**Tuning the minimum direct gap of Ga4SbAsP2 (I-4) by biaxial strain in the (110) plane**

The biaxial strain in the (110) plane is varied until the calculated minimum direct gap of Ga4SbAsP2 (I-4) comes within 0.005 eV of 0.822 eV. All runs use PBE in GPAW. The structures used here had been relaxed previously with a separate method, PBEsol. No settings other than -0.8, 0, +0.8 and +1.6 % are accessible to calculation.

A first calculation at 0 % gives a value of 0.810 eV. With the value too low and the trend unknown, the next run is placed at -0.8 %, giving 0.823 eV. This result lies within the tolerance, and the search ended.